This search covers 12 crystals that contain sodium. We seek a band gap of 0.810 eV within 0.100 eV. Each candidate is calculated in turn with LDA in Quantum ESPRESSO. Before these calculations, all structures had been relaxed with PBEsol.

Below, each candidate appears with its known mean atomic mass.

```
candidate       structure  mean atomic mass (u)
NaLaPb2O6            Amm2                    67
Na2MnF4            I4/mmm                    25
Na2CaV4O12         P4/nbm                    25
Na5LiS6              Amm2                    26
Na3Sb            P6_3/mmc                    48
NaBi2         cubic Laves                   147
Na2SrV4O12         P4/nbm                    28
NaHO               P2_1/m                    13
Na4SrCaV8O24         P422                    27
NaLiMn2Cl6             R3                    35
NaAsTeSe             P3m1                    76
NaNbO3                R3m                    33
```

In earlier results for crystals that contain sodium, a smaller band gap mostly comes with a higher mean atomic mass. Candidates are chosen with this in mind.

We start with NaHO. It gives 2.854 eV. Since the value is too high, we try NaAsTeSe. Its mean atomic mass of 76 u is higher. The result is 0.576 eV. A straight line through the last two results puts the target at a mean atomic mass of about 70 u. Of the remaining candidates, NaLaPb2O6 comes nearest, at 67 u. It gives 0.000 eV. NaLaPb2O6 breaks the rule of thumb. Its result lies further from the target. Other factors besides mean atomic mass matter. The search continues. Since the value is too low, we try Na3Sb. Its mean atomic mass of 48 u is lower. The result is 0.371 eV. By a straight line through the last two points, the target lies near a mean atomic mass of 26 u. We take Na5LiS6, with 26 u, and obtain 0.512 eV. Below the target, the search moves to a lower mean atomic mass and takes Na2MnF4 (25 u). This gives 0.870 eV. The result is close enough to 0.810 eV, so this is the crystal looked for.